Screening of palladium-doped crystals that contain cobalt for a target change in volume per atom

Which of 14 palladium-doped crystals that contain cobalt has a change in volume per atom of 1.716 % within 0.090 %? To answer this, the change in volume per atom was calculated candidate by candidate using PBEsol in VASP. The distance to the site's neighbours of each candidate, taken from earlier calculations, is listed below.

| candidate | crystal structure | defect | mean distance to neighbours (Å) |
|---|---|---|---|
| Fe2CoNi3B6 | Amm2 | Pd-doped, cell of 24 atoms | 2.2028 |
| Mn2Co21B6 | Fm-3m | Pd-doped, cell of 29 atoms | 2.5093 |
| TaCo2Ru | P4/mmm | Pd-doped, cell of 32 atoms | 2.6280 |
| AlCo2Ni | I4/mmm | Pd-doped, cell of 32 atoms | 2.5510 |
| TiCo2Sn | Heusler | Pd-doped, cell of 32 atoms | 2.6659 |
| Al4Co2NiIr | P4/mmm | Pd-doped, cell of 32 atoms | 2.6900 |
| Al2CoRu | R-3m | Pd-doped, cell of 32 atoms | 2.7166 |
| CoCu | NiAs type | Pd-doped, cell of 36 atoms | 2.5256 |
| Co | fcc | Pd-doped, cell of 27 atoms | 2.5118 |
| Fe7Co | Im-3m | Pd-doped, cell of 32 atoms | 2.5028 |
| Al4CoNiRu2 | R-3m | Pd-doped, cell of 32 atoms | 2.5652 |
| CoNiSi4 | Pmmn | Pd-doped, cell of 24 atoms | 2.4373 |
| CoSb3 | Im-3 | Pd-doped, cell of 32 atoms | 2.6244 |
| Al2CoNi | P2/m | Pd-doped, cell of 32 atoms | 2.6396 |

Earlier results for palladium-doped crystals that contain cobalt show that those with a larger distance to the site's neighbours mostly have a smaller change in volume per atom. This trend guided the choice of candidates. The search starts with Pd-doped Fe7Co, which gives 1.857 %. To lower the result, a candidate with a larger distance to the site's neighbours was selected: Pd-doped CoCu, with 2.5256 Å. It gives 1.121 %. This is below the target, so a crystal with a smaller distance to the site's neighbours was chosen next: Pd-doped Mn2Co21B6, whose distance to the site's neighbours is 2.5093 Å. It gives 1.647 %. With this result within the tolerance, the search is complete. It required three runs.